## Density of BaO (NiAs type) as a function of biaxial strain in the (10-10) plane

At which biaxial strain in the (10-10) plane does BaO (NiAs type) attain a density of 6.29 g/cm³, to within 0.01 g/cm³? This was determined from rigid-ion Morse calculations performed with LAMMPS. Calculations are available only at the following settings: -3, -2, -1 and 0 %.

At 0 %, the calculation gives 6.10 g/cm³. It is known that stretching a crystal usually lowers its density. As the value so far was too low, the search moved to -1 %, where the result was 6.16 g/cm³.

A straight line through the last two runs reaches the target at about -3.2 %. The nearest available setting, -3 %, gives 6.29 g/cm³. This agrees with the target of 6.29 g/cm³ within the tolerance, and the search ends after three runs.